Calculations with HSE06@PBE in GPAW determine at which biaxial strain in its plane the band gap of ZrPtSe2S2 (single layer) reaches 1.295 eV, to within 0.007 eV. The crystal structures were relaxed beforehand with PBE. No setting other than 0, +0.8, +1.6 and +3.2 % can be run.

A first calculation at 0 % returns 1.243 eV. The opening run, at an extreme setting, gave too low a value. That leaves settings on a single side. Next is +1.6 %, with a result of 1.335 eV. A straight line through the two latest results meets the target near +0.90 %, so the next run uses +0.8 % and gives 1.297 eV. The value falls within the tolerance, and no further runs are needed.